Pressure as a means of setting the minimum direct gap of CdSe (wurtzite)

The aim is to identify the pressure for which CdSe (wurtzite) exhibits a minimum direct gap of 1.349 eV within 0.010 eV. The calculations employ r2SCAN as implemented in GPAW. In the present work, only the settings 0, 2, 4, 6 and 8 GPa were accessible to calculation.

An initial calculation at 0 GPa yields 1.088 eV.
A result that is too low at the outermost setting leaves only one direction open. The subsequent run therefore used 2 GPa, for which the value was 1.169 eV.
From a linear estimate through the last two points, the target is expected near 6.4 GPa. We therefore run at 6 GPa, the closest available setting, and obtain 1.295 eV.
A linear estimate from the last two runs gives about 7.7 GPa. The nearest setting that can be used is 8 GPa, yielding 1.345 eV.
The result agrees with the target of 1.349 eV within the tolerance, which concludes the search.